Matching a mean nearest-neighbour distance specification within crystals of two elements

Using VASP with r2SCAN, 12 crystals of two elements are screened one at a time for a mean nearest-neighbour distance of 2.7851 Å, within 0.0400 Å. Listed below is the mean atomic mass of each candidate, known in advance.

| candidate | mean atomic mass (u) |
|---|---|
| Ge3N4 (P6_3/m) | 39.13 |
| GePb (wurtzite) | 139.91 |
| Li2Ge5 (P4/mbm) | 53.86 |
| SiC3 (Cm) | 16.03 |
| In2Te3 (I4_1md) | 122.49 |
| ZrPt (Cmcm) | 143.15 |
| NbAg (P4/nmm) | 100.39 |
| PdRu (P-6m2) | 103.75 |
| Nb4N (Pm-3m) | 77.13 |
| InSb (Pmna) | 118.29 |
| TaC (P6_3/mmc) | 96.48 |
| NbAl2 (fluorite) | 48.96 |

As earlier results for crystals of two elements show, a higher mean atomic mass usually means a larger mean nearest-neighbour distance. Candidates are chosen with this in mind.

1. The first candidate is GePb, and its mean nearest-neighbour distance comes out as 2.7393 Å.
2. With the result too low, the search moves to ZrPt, whose mean atomic mass is 143.15 u, a higher value. It yields 2.7731 Å.

Since this crystal fits, the search stops after two runs.